At what biaxial strain in the (001) plane does the mean nearest-neighbour distance of YGa3 (Cu3Au type) come to 2.89 Å (within 0.01 Å)? To find out, we ran PBEsol calculations in VASP. Only a fixed set of settings is available for runs, namely -3, -2, -1 and 0 %.

Our first run is at −2 %, with a result of 2.91 Å.

We know that stretching a crystal usually moves its atoms apart. With the current value too high, that points toward −3 %, which comes out at 2.89 Å. With that, the result is inside the tolerance and no further runs are needed.